# Search over biaxial strain in the (0001) plane for a chosen minimum direct gap of Mg2Zn5CdSe8 (R3m)

The question is which biaxial strain in the (0001) plane brings the minimum direct gap of Mg2Zn5CdSe8 (R3m) to 0.874 eV, within 0.004 eV. Each run uses PBE in Quantum ESPRESSO. Runs can be made at -3, -2, -1 and 0 % and at no other settings.

A first calculation at 0 % yields 0.955 eV. The first run used the extreme setting and gave a value that is too high, so only settings on one side remain. The next is −1 %, which gives 0.937 eV. Going further in the same direction, to −3 %, gives 0.872 eV. This is within tolerance. Result: 0.872 eV at −3 %, after three runs.